**Which thickness of a film with (0001) faces gives In2O3 (R-3c) the wanted mean nearest-neighbour distance**

The question is at which thickness of a film with (0001) faces the mean nearest-neighbour distance of In2O3 (R-3c) reaches 2.118 Å, within 0.001 Å. I answered it with MACE-MPA-0 calculations in MACE. Runs are possible only at 7.3, 9.7, 12.1 and 14.6 Å.

The first run, at 7.3 Å, gives 2.092 Å. With the first run at the limit of the range giving a value that was too low, every remaining setting lies on one side of it. Next in line was 12.1 Å, which gave 2.112 Å. The value moved toward the target but did not reach it. At 14.6 Å, further along, it is 2.118 Å. The result is within the tolerance. The search is finished after three runs.